Question: which of the 11 crystals of space group P2 that contain oxygen reaches a Debye temperature of 390.77 K, within 5.00 K? It is answered by calculating one candidate at a time with PET-OMat-S in UPET.

From earlier calculations, the candidates have the volumes per atom shown in the table.

```
candidate,volume per atom (Å³)
MgMnW2O8,11.8
Co2WMoO8,11.3
HfNbVMoO8,13.4
Li2MnFeO4,9.5
MgZnW2O8,11.5
Hf2WGeO8,14.3
HfTi2SnO8,13.0
ZnCdW2O8,12.4
MgCdW2O8,12.4
MgHgW2O8,12.7
HfTi2MoO8,12.8
```

To choose the next candidate, use the trend seen earlier for crystals of space group P2 that contain oxygen: those with a larger volume per atom mostly have a lower Debye temperature. Starting with MgZnW2O8, the result is 437.93 K. Above the target: a larger volume per atom is needed, and MgCdW2O8, at 12.4 Å³, gives 393.34 K. The search therefore ends here, after two runs, with the crystal that reaches 390.77 K.